To find the pressure at which the product of resistivity and mean free path of Au (fcc) comes to 8.27 ×10⁻¹⁶ Ω m², give or take 0.01 ×10⁻¹⁶ Ω m², I did a series of PBEsol runs in Quantum ESPRESSO 7.5. I have 0, 2, 4 and 8 GPa to choose from when setting up runs, and nothing in between.

First run: 0 GPa, result 8.33 ×10⁻¹⁶ Ω m². Since the starting setting was already an extreme one and the result was too high, I could only move in one direction. The next run, with 4 GPa, gives 8.21 ×10⁻¹⁶ Ω m². From a linear estimate over the last two runs, the target should be near 2.0 GPa. The nearest setting I can use is 2 GPa: 8.27 ×10⁻¹⁶ Ω m². This lies within the tolerance, which ends the search after three runs.